We're looking among 14 crystals of space group C2/m for one with a formation energy of -2.54 eV/atom, give or take 0.10 eV/atom. Each candidate is calculated with r2SCAN in VASP, one after the other. From earlier calculations, we already know the mean nearest-neighbour distance of each candidate:

| candidate | mean nearest-neighbour distance (Å) |
|---|---|
| W3Mo2 | 2.7389 |
| LaTaPb2O6 | 2.1285 |
| W2Mo3 | 2.7354 |
| Cd4SeS3 | 2.7227 |
| NaPSe2 | 2.4435 |
| YSc4AlN6 | 2.2114 |
| Zr3Hf2O10 | 2.1858 |
| Mg2Sb2O7 | 1.9138 |
| VW2Si4Ge2 | 2.5857 |
| Nb4W2C3 | 2.1596 |
| Si6GeSnO16 | 1.7876 |
| Hf3P4 | 2.5731 |
| Cd4PbS5 | 2.7165 |
| HfTiPt2S8 | 2.4247 |

For crystals of space group C2/m, the mean nearest-neighbour distance and the formation energy have mostly risen together in earlier results: a larger mean nearest-neighbour distance, a higher formation energy. That tells us where to look next. First we calculate YSc4AlN6. The result is -1.94 eV/atom. The result is above the target, so we pick a crystal with a smaller mean nearest-neighbour distance, namely LaTaPb2O6 at 2.1285 Å, and get -2.56 eV/atom. That is within the tolerance, so this crystal is the one we were looking for, found after two runs.